The band gap of AlGaBN3 (P3m1) as we varied the pressure

The question was at which pressure the band gap of AlGaBN3 (P3m1) would reach 3.232 eV, within 0.007 eV, and we answered it with PBE calculations in VASP. Only the settings 0, 1.5, 3 and 4.5 GPa are admissible for the calculations.

We started at 0 GPa and got 3.186 eV. That first run, at the outermost setting, gave a value that was too low. Nothing lay past it, so we went the other way to 1.5 GPa, and the result was 3.233 eV. This was close enough to 3.232 eV, so no further runs were needed.